This section searches 10 crystals of three elements for a minimum direct gap of 2.774 eV, within 0.200 eV. Calculations are done individually with GPAW 26.7.0, using HSE06@PBE. The input structures were relaxed with PBE prior to this work.

For all candidates the mean atomic mass is available in advance:

```
candidate	structure	mean atomic mass (u)
CaClF	P4/nmm	32
AlInO3	R3m	38
NaTaO3	Cmcm	50
CaMgF4	P4/mmm	23
ZrMoO5	Pm	38
LiNbSe3	R3c	67
Zr3HfS8	I-42m	59
Zn2CdS3	R3	57
CdSnO2	I4mm	66
Al4SbAs3	P-43m	57
```

In earlier results for crystals of three elements, mean atomic mass and minimum direct gap mostly change in opposite directions. Candidates are chosen accordingly.

For AlInO3, the first candidate, the calculated minimum direct gap is 3.866 eV. Too high. Moving to a higher mean atomic mass, the next run is NaTaO3 (mean atomic mass 50 u), with a result of 5.684 eV. Contrary to expectation, NaTaO3 lies further from the target. Factors other than the mean atomic mass evidently matter, and the search goes on. Since the value is above the target, CdSnO2 is chosen next for its higher mean atomic mass of 66 u. It yields 1.300 eV. From a straight line through the two most recent results, the target lies at a mean atomic mass of about 61 u. The next run is therefore Zr3HfS8 (mean atomic mass 59 u), giving 2.230 eV. The result falls short of the target. The next candidate has a lower mean atomic mass: Zn2CdS3 (57 u), which gives 2.606 eV. The result matches the target, which identifies this crystal as the one sought and ends the search.